Finding the share of S replaced by Se at which HgS (zinc blende) reaches a target lattice parameter a

The goal is a lattice parameter a of 5.9266 Å for HgS (zinc blende), within 0.0100 Å, by adjusting the share of S replaced by Se. The runs below were done with WC in SIESTA. Of all the settings one might want, only 0, 25, 50, 75 and 100 % can actually be computed.

A first run at 100 % comes out at 6.2031 Å. At an end of the range, the first value was too high. There is nothing further out to try, so the search steps inward to 50 %, where the value is 6.0629 Å.

A straight line through the last two runs reaches the target at about 1 %. The nearest available setting is 0 %, which gives 5.9255 Å. This result is close enough to 5.9266 Å, and the search ends after three runs.